Selection of a crystal from crystals of four elements for a set Young's modulus

To identify which of 10 crystals of four elements had a Young's modulus of 99.97 GPa within 10.00 GPa, the candidates were calculated individually with PET-MAD-S 1.6+D3(BJ) in UPET 0.3.1. For each candidate, the mean nearest-neighbour distance obtained in earlier calculations is listed in the table that follows.

| candidate | mean nearest-neighbour distance (Å) |
|---|---|
| Ga2InSbAs2 (P3m1) | 2.5309 |
| Ge2Sn2Se7S (Cm) | 2.5752 |
| Al2Cu2SeS3 (C2) | 2.2776 |
| GeSn2Se4S2 (Cm) | 2.5704 |
| ScAlGaN3 (I4mm) | 2.0139 |
| Si2GePb3C6 (P31m) | 1.9843 |
| Sc5AlIn2N8 (P2) | 2.1736 |
| In4TeSeS2 (P3m1) | 2.6360 |
| Al2InP2N (P3m1) | 2.2403 |
| SiGe2Pb3C6 (P31m) | 2.0006 |

In earlier results for crystals of four elements, crystals whose mean nearest-neighbour distance was larger mostly had a lower Young's modulus. Candidates were chosen with this in mind.

1. The search began with ScAlGaN3, which gave a Young's modulus of 404.72 GPa.
2. Being too high, the result led to the choice of In4TeSeS2, a crystal with a larger mean nearest-neighbour distance of 2.6360 Å, which yielded 38.13 GPa.
3. A straight line through the last two results put the target at a mean nearest-neighbour distance of about 2.5311 Å. Of the candidates left, Ga2InSbAs2 came nearest, at 2.5309 Å, and it gave 75.44 GPa.
4. To raise the result, a candidate with a smaller mean nearest-neighbour distance was selected, namely Al2Cu2SeS3 (2.2776 Å). It gave 84.66 GPa.
5. As the value fell short of the target, the next candidate was Al2InP2N, whose mean nearest-neighbour distance was smaller at 2.2403 Å. The result was 102.93 GPa.

The crystal was therefore the one sought, and the search concluded.